**Searching crystals of space group Cmmm for a target mean nearest-neighbour distance**

The task is to find which of 10 crystals of space group Cmmm has a mean nearest-neighbour distance of 2.64 Å, to within 0.03 Å. We work through the candidates one by one. The calculations use MACE-MPA-0 in MACE 0.3.16. The following table lists the mean atomic mass of the candidates, which is already known.

```
candidate	mean atomic mass (u)
ZrNbNi4Si4	53.12
TiNbS4	44.84
MgZnO2	30.42
Ba2SrTi2SnO9	48.05
MoSnO4	46.44
NbW7	172.47
SnPb3Se4	132.02
HfTiGe2	92.90
NaLaZr2O6	44.03
NiCu3	62.33
```

For crystals of space group Cmmm, earlier results show that the mean atomic mass and the mean nearest-neighbour distance mostly rise together. So a higher mean atomic mass points to a larger mean nearest-neighbour distance. I chose candidates with this in mind.

We start with SnPb3Se4. The result is 3.08 Å. The result is above the target. The next candidate should have a lower mean atomic mass. We choose NiCu3, at 62.33 u. It gives 2.54 Å. This is too low. So we pick a crystal with a higher mean atomic mass: HfTiGe2, with 92.90 u. It gives 2.65 Å. That matches the target of 2.64 Å within the tolerance. The search ends with this crystal.